ZrNi5 (F-43m): setting the volume per atom by biaxial strain in the (111) plane

The question is which biaxial strain in the (111) plane brings the volume per atom of ZrNi5 (F-43m) to 12.553 Å³, within 0.020 Å³. Calculations with PBE in VASP answer it. The available settings are -2.4, -1.6, -0.8 and 0 %. No others can be run.

The first run, at -2.4 %, gives 12.193 Å³.

The value so far is too low. It is known that stretching a crystal usually gives it more volume. This points to -0.8 %. The run there gave 12.431 Å³.

A straight line through the last two runs reaches the target near +0.02 %. The nearest available setting is 0 %. It gives 12.553 Å³.

This matches the target within the tolerance. The search ends here.